For ZnTe (wurtzite), we look for the biaxial strain in the (0001) plane that brings the mean nearest-neighbour distance to 2.6104 Å, to within 0.0020 Å, using PBEsol calculations in VASP 6.6.1. The available settings are limited to -3.6, -2.4, -1.2 and 0 %.

Run one is at 0 % and comes out at 2.6270 Å.

The value so far is too high. Since stretching a crystal usually moves its atoms apart, the next run uses −1.2 %, which gives 2.6094 Å. That falls within tolerance, which finishes the search in two runs.